Among 11 crystals that contain sulfur, the one with a density of 1.9 g/cm³, within 0.2 g/cm³, is sought. The density is calculated for one candidate at a time, with r2SCAN in VASP. For each candidate, the mean atomic mass is known in advance. The values are as follows.

\begin{tabular}{lrr}
\hline
candidate & structure & mean atomic mass (u) \\
\hline
MoSnS4 & I-4 & 57.1 \\
Rb2TiCu2S4 & P4\_2/mcm & 52.7 \\
CuAg2HgAs2S6 & P1 & 68.5 \\
ZnCd2HgS4 & P1 & 77.4 \\
SnPb2Se2S & I4mm & 120.5 \\
NaAlSeS & R3m & 40.3 \\
K5NaS3 & P-62m & 35.0 \\
Zr3HfS8 & R-3m & 59.1 \\
ZnAg2GeS4 & I-42m & 60.2 \\
Pb2SeS & Pmn2\_1 & 131.4 \\
Bi4SeS3I4 & Pm & 126.6 \\
\hline
\end{tabular}

Earlier results are available for crystals that contain sulfur. They show that those with a higher mean atomic mass mostly have a higher density, and the candidates are chosen accordingly. The first choice is Rb2TiCu2S4, with a result of 3.8 g/cm³. The result is too high. A lower mean atomic mass is therefore sought. K5NaS3 is chosen (35.0 u), and it gives 1.8 g/cm³. This is the crystal that was looked for, and the search ends.